Setting the electron affinity of SiGe2 (C2/c) by adjusting the thickness of a hydrogen-capped film with (001) faces

The aim is to find the thickness of a hydrogen-capped film with (001) faces giving SiGe2 (C2/c) an electron affinity of 3.53 eV, accurate to 0.01 eV. Each run is an r2SCAN calculation in VASP. Any answer must be taken from the settings that can actually be run, which are 6.5, 9.7, 12.9 and 16.2 Å.

The search begins with a run at 12.9 Å, giving 3.50 eV. That falls short of the target. To find out which way to go, we add a run at 6.5 Å, and it gives 3.39 eV.

Since the last step took the result further from the target, we go the other way to 16.2 Å. The result is 3.53 eV. That is close enough to the target of 3.53 eV, and the search stops after three runs.

For reference, all runs are set out here in chronological order.

```
thickness (Å)	electron affinity (eV)
12.9	3.50
6.5	3.39
16.2	3.53
```